**Si2SnC (R3m): finding the right pressure for a target density**

We want the density of Si2SnC (R3m) at 4.69 g/cm³, within 0.02 g/cm³, and need the pressure that gets us there. Method: rev-vdW-DF2, program: VASP. The available settings are limited to 0, 2, 4 and 8 GPa, and the answer must be sought among these.

The first run, at 0 GPa, gives 4.55 g/cm³. 4 GPa is the next setting to try, since the current value is too low and pressure raises the density. It comes out at 4.82 g/cm³. Going by a linear estimate, about 2.1 GPa. The nearest setting is 2 GPa, giving 4.69 g/cm³. That is within the tolerance, so the search stops here after three runs.